## Which biaxial strain in the (110) plane gives the wanted density for Sr2HfTiO6 (I4/m)

At which biaxial strain in the (110) plane does the density of Sr2HfTiO6 (I4/m) equal 6.372 g/cm³, within 0.010 g/cm³? Calculations with PBEsol in VASP settle it. Only 0, +0.8, +1.6 and +2.4 % can be used. Other settings are not available for runs.

The opening run uses 0 %. It yields 6.551 g/cm³.

So far the result is too high. Since stretching a crystal usually lowers its density, the search moves to +1.6 %. That run gives 6.403 g/cm³.

The value moved toward the target but stopped short. So the next run goes further, to +2.4 %. The result is 6.328 g/cm³.

+1.6 % and +2.4 % are neighbouring settings. The target of 6.372 g/cm³ lies between their results. Neither result is within the tolerance. The closest is +1.6 %, at 6.403 g/cm³. A straight line between the two results reaches the target at about +1.93 %.